For GaAlAs2 (P-4m2), we look for the pressure that brings the lattice parameter a to 4.0247 Å, allowing a tolerance of 0.0030 Å. Each run is a calculation with PET-OMat-S in UPET. The calculations are limited to a fixed set of settings, namely 0, 1, 2 and 3 GPa, and no values in between are available.

At 0 GPa, the starting point, the result is 4.0644 Å.

The value so far is too high. Since pressure usually shortens the lattice parameters, the next setting should lie on the side this indicates, and so we take 1 GPa, which gives 4.0439 Å.

A linear estimate from the last two runs puts the target at roughly 1.9 GPa. The nearest setting is 2 GPa, which gives 4.0248 Å.

The result is close enough to the target of 4.0247 Å, and no further runs are needed.